**Which biaxial strain in the (001) plane gives WSiGe (I4mm) the density I want**

The question here is which biaxial strain in the (001) plane gives WSiGe (I4mm) a density of 11.501 g/cm³, within 0.030 g/cm³. I calculated it with PBEsol in Quantum ESPRESSO 7.5. The only settings available for runs are -3, -2, -1 and 0 %.

I started at 0 %, which gives 11.166 g/cm³. The result so far is too low. Since stretching a crystal usually lowers its density, I moved to −1 %, which gives 11.341 g/cm³. Drawing a straight line through the last two results puts the target near −1.9 %. So next is −2 %, giving 11.516 g/cm³. That is within the tolerance, so the search ends here.